Candidates are 15 crystals of space group P3m1. Want density at 4.859 g/cm³, within 0.100 g/cm³. PET-MAD-S 1.6 in UPET, one at a time.

Table of candidates with their known mean atomic mass:

```
candidate    mean atomic mass (u)
NbAlN2                         37
Si7SnC8                        26
Al3Ga3PN5                      33
In3AsP2                        80
PbC5                           45
Zn6HgPbS8                      66
ZnSiBi2                       128
Cd3SeS2                        80
Zr2Si6Ge3C5                    39
Li6AlIn5                       54
Al3InN4                        31
Al5GaAs6                       55
GaIn2AsP2                      73
Mg2Zn2SeS3                     44
AgAuPdSn2                     130
```

Among crystals of space group P3m1, earlier results link a higher mean atomic mass to a higher density in most cases. The choice follows this.

Began with In3AsP2, which gives 5.008 g/cm³. Too high. Next comes GaIn2AsP2, whose mean atomic mass is lower at 73 u. Its result is 4.871 g/cm³. This crystal is the one we wanted. Search done after two runs.